The task is to find, among 16 crystals of two elements, a crystal with a density of 6.827 g/cm³, to within 0.500 g/cm³, calculating one candidate at a time with LDA in the unnamed plane-wave code.

To guide the choice, this is the mean atomic mass of every candidate, already known:

```
candidate	structure	mean atomic mass (u)
SiC	Cmc2_1	20.0
V3Pt	Cu3Au type	87.0
Si3N4	P-43m	20.0
CrO2	rutile	28.0
ScPt	CsCl type	120.0
Na2Pt	P6_3/mmc	80.4
TiCo	CsCl type	53.4
As2Se	I4_1/amd	76.3
Al3Cu	Cu3Au type	36.1
AlOs	R3m	108.6
AlN	zinc blende	20.5
CaMg	R-3m	32.2
HfPd	CsCl type	142.5
CO2	Pa-3	14.7
SiSe2	Ibam	62.0
Al2Pt	antifluorite	83.0
```

What guides the choice is a trend in earlier results for crystals of two elements: where the mean atomic mass is higher, the density is mostly higher too.

First up is V3Pt, which gives 10.937 g/cm³.

The result is too high, so a crystal with a lower mean atomic mass comes next: TiCo, with a mean atomic mass of 53.4 u. It gives 7.250 g/cm³.

This is the one we wanted, and the search ends after two runs.